# Which of the crystals that contain copper has the wanted formation energy?

The task is to find which of 10 crystals that contain copper has a formation energy of -1.823 eV/atom, within 0.070 eV/atom. The formation energy is calculated one candidate at a time with PBEsol in GPAW 26.7.0. The mean atomic mass of every candidate was known beforehand. Here it is:

| candidate | mean atomic mass (u) |
|---|---|
| CuIr2 (I4/mcm) | 149.33 |
| Mg2ZnCuO4 (P4mm) | 30.19 |
| NaCdCuTe2 (P-4m2) | 90.83 |
| BaY2CuO5 (Immm) | 50.96 |
| Mn3ZnAl5Cu3 (P4mm) | 46.31 |
| Al3Cu (Cu3Au type) | 36.12 |
| V2MnCuTe7 (C2) | 101.23 |
| Sc2V2NiCu (P4/mmm) | 52.34 |
| Cu2HgSnS4 (I-42m) | 71.83 |
| NiCuSe2 (P3m1) | 70.05 |

For crystals that contain copper, earlier results suggest a trend: the mean atomic mass and the formation energy tend to rise together, so those with a higher mean atomic mass mostly have a higher formation energy. This guides which one to pick.

The first candidate is Mn3ZnAl5Cu3, and its formation energy comes out at -0.201 eV/atom. That is too high, so the next candidate should have a lower mean atomic mass: Mg2ZnCuO4, with a mean atomic mass of 30.19 u. It gives -1.821 eV/atom. This is close enough to the target of -1.823 eV/atom, so the search ends here, after two runs.